Among 14 crystals of space group P4/nmm, one with a product of resistivity and mean free path of 15.6 ×10⁻¹⁶ Ω m² (tolerance 0.4 ×10⁻¹⁶ Ω m²) is sought. Candidates are calculated one after the other with r2SCAN in the unnamed plane-wave code.

The following table lists the volume per atom of each candidate, taken from earlier calculations.

```
candidate  volume per atom (Å³)
RuMoN                    11.426
ScHfSn                   23.331
ZrTiSi                   17.611
TaVSi                    15.453
TaVGe                    15.155
HfNbN                    14.053
AlCu2                    13.276
AgPt                     16.122
PtRh                     14.518
TiNbCu                   15.440
AgMo                     16.701
NiIrGe                   13.155
LaRuSi                   21.616
RhRu                     13.617
```

For crystals of space group P4/nmm, previous results indicate that the product of resistivity and mean free path is mostly larger where the volume per atom is larger. This trend is used to choose candidates.

1. Starting with PtRh, we obtain a product of resistivity and mean free path of 4.6 ×10⁻¹⁶ Ω m².
2. Since the value is too low, the next candidate is LaRuSi, with a larger volume per atom of 21.616 Å³. Its result is 15.5 ×10⁻¹⁶ Ω m².

Since this is within the tolerance of the target, no further crystals need to be examined.